### Search for a target longitudinal speed of sound among crystals that contain zinc

The search covers 9 crystals that contain zinc, with the goal of a longitudinal speed of sound of 4.2 km/s to within 0.1 km/s. Candidates are calculated one by one with SevenNet-0+D3(BJ) as implemented in SevenNet 0.13.0. From earlier calculations, the mean nearest-neighbour distance is known for every candidate. The values are shown below.

```
candidate             mean nearest-neighbour distance (Å)
MgZnGeO4 (Cm)                                       1.821
Zn2BeCdTe2Se2 (Cmm2)                                2.406
ZnSe (P6_3mc)                                       2.453
MgHf2ZnO6 (R3)                                      2.036
Mg8ZnCdO10 (C2/m)                                   2.083
Mg2Zn3Cd2S7 (R3m)                                   2.382
MgZnSi2O6 (R3)                                      1.815
ZnO (P4_2/mnm)                                      1.957
MgZnCd2S4 (P3m1)                                    2.424
```

Earlier results for crystals that contain zinc indicate that the mean nearest-neighbour distance and the longitudinal speed of sound mostly move in opposite directions. Candidates with a larger mean nearest-neighbour distance are therefore expected to have a lower longitudinal speed of sound.

The calculation for MgZnCd2S4, the first candidate, gives 4.6 km/s.

Since the result is above the target, a crystal with a larger mean nearest-neighbour distance is chosen next. This is ZnSe, whose mean nearest-neighbour distance is 2.453 Å, and its result is 4.2 km/s.

Since this result is within the tolerance of the target value, the search among the candidates is complete.